**Al3AsPN (Imm2): adjusting strain along [010] under uniaxial stress to reach a given lattice thermal conductivity at 300 K**

I ask at which strain along [010] under uniaxial stress the lattice thermal conductivity at 300 K of Al3AsPN (Imm2) reaches 21.73 W/(m K), within 0.07 W/(m K), and answer it with PET-OMat-S calculations in UPET. Calculations can be done at -1, -0.5, 0, +0.5 and +1 % and at no other settings.

A first calculation at 0 % yields 21.46 W/(m K).

That is too low, and one run does not show which way to go, so I make a second run at +1 %. It gives 20.58 W/(m K).

A straight line through the last two runs reaches the target at about -0.31 %. The nearest setting available is -0.5 %, which gives 21.75 W/(m K).

The result 21.75 W/(m K) at -0.5 % lies close enough to 21.73 W/(m K), and I stop here, having made three runs.